### How strain along [001] under uniaxial stress controls the volume per atom of Sr2ZrRuO6 (C2/m)

The task: find the strain along [001] under uniaxial stress at which the volume per atom of Sr2ZrRuO6 (C2/m) comes to 13.184 Å³, within 0.005 Å³. The runs use PBE in VASP. Each run must use one of the listed settings. These are -2.4, -1.6, -0.8 and 0 %.

The first run, at −1.6 %, gives 13.219 Å³.

We know that stretching a crystal usually gives it more volume. The current value is too high. This points to −2.4 % as the next setting. The result is 13.185 Å³.

Close enough. The target of 13.184 Å³ is reached, and the search ends after two runs.